## Finding the biaxial strain in the (001) plane that gives WMo (CsCl type) the wanted density

Question: at which biaxial strain in the (001) plane does WMo (CsCl type) reach a density of 15.013 g/cm³, to within 0.030 g/cm³? The answer comes from TPSS calculations run in VASP 6.6.1. Keep in mind that results exist only at -1, 0, +1 and +2 %.

We start at +1 %, which gives 14.632 g/cm³. The value so far is too low. Since stretching a crystal usually lowers its density, the next setting to try is 0 %, which gives 14.820 g/cm³. From the last two runs, a linear estimate gives roughly -1.0 %. The next run is at -1 %, the nearest available, and gives 15.007 g/cm³. That result is within the tolerance, which ends the search.